# Target Young's modulus within a set of crystals that contain silver

This section searches 13 crystals that contain silver for one with a Young's modulus of 52 GPa within 10 GPa. Each candidate's Young's modulus is calculated in turn with PBEsol, using the unnamed plane-wave code.

Earlier calculations give the following values of formation energy for the candidates.

```
candidate           formation energy (eV/atom)
Rb2AgPdF6 (I4/mmm)                     -1.8849
AgPtW3Mo3 (Pmmm)                        0.1895
InCu4Ag (F-43m)                         0.0051
Ag5Pt3 (R-3m)                          -0.0145
AlNi2AgTe4 (I-42m)                     -0.1058
AgIrW2 (Pmm2)                           0.2118
TiGa2Ag (I-4m2)                        -0.2062
CuAg5Sn6 (R-3)                         -0.0074
In2AgBiSe2 (I-4m2)                     -0.1734
AlAg7 (Fm-3m)                          -0.0515
Ag3Pt (Cu3Au type)                      0.0137
InAg6Sn (P-6m2)                        -0.0562
AlGa2Ag3S6 (P31m)                      -0.5273
```

The choice is guided by earlier results for crystals that contain silver, in which a higher formation energy usually accompanies a higher Young's modulus.

First to be calculated is InAg6Sn, with a Young's modulus of 86 GPa.

Since the result is above the target, TiGa2Ag is chosen next for its lower formation energy of -0.2062 eV/atom. Its result is 121 GPa.

Contrary to expectation, TiGa2Ag takes the value further from the target, which shows that the formation energy does not determine everything. The search goes on. With the value above the target, a candidate with a lower formation energy is needed, and AlGa2Ag3S6 (-0.5273 eV/atom) gives 79 GPa.

This is too high, so a crystal with a lower formation energy comes next: Rb2AgPdF6, whose formation energy is -1.8849 eV/atom. It gives 48 GPa.

That matches the target of 52 GPa to within tolerance, so this crystal is the one sought, found after four runs.